# Matching a target maximum zone-centre phonon frequency without LO shift in HfSeO (single layer) through the biaxial strain in its plane

The question is at which biaxial strain in its plane the maximum zone-centre phonon frequency without LO shift of HfSeO (single layer) reaches 454 cm⁻¹, within 1 cm⁻¹. I answered it with calculations using PBEsol in VASP 6.6.1. Runs were only possible at 0, +0.5, +1 and +2 %, so the answer is limited to those points.

The first run, at +1 %, gives 445 cm⁻¹.
To see which way to go from a value that is too low, a second run at +2 % is needed. It gives 436 cm⁻¹.
From a linear estimate through the last two runs, the target should be near 0.00 %. The closest available setting, 0 %, gives 454 cm⁻¹.
With 454 cm⁻¹, the run at 0 % meets the target, and the search ends after three runs.